Which of 10 crystals that contain germanium has an effective electron mass of 0.117 mₑ, within 0.010 mₑ? The effective electron mass was calculated for one candidate at a time with r2SCAN in VASP.

For each candidate, the minimum direct gap has already been calculated. These values are collected below.

| candidate | structure | minimum direct gap (eV) |
|---|---|---|
| Si2GeSnO8 | P-1 | 3.349 |
| Ag4SiGeS6 | P1 | 1.270 |
| ZnGeP2 | I-42d | 1.632 |
| Ti2Pt2SiGe | R3m | 1.445 |
| KAgGeS3 | P2_1 | 2.407 |
| Cs2GeCl6 | Fm-3m | 2.662 |
| Zn2SiGeAs4 | Pc | 1.099 |
| Ge2PbC3 | P3m1 | 0.859 |
| In4GeO8 | C2/m | 1.923 |
| GeSnO3 | Amm2 | 3.239 |

In earlier results for crystals that contain germanium, crystals with a larger minimum direct gap have mostly shown a larger effective electron mass. This observation is used to choose among the candidates. A first calculation on Ti2Pt2SiGe yields 0.573 mₑ. To lower the result, a candidate with a smaller minimum direct gap is needed. Ge2PbC3, at 0.859 eV, gives 0.117 mₑ. Since the value is within the tolerance, this crystal is identified as the one sought, and no further candidates need to be examined.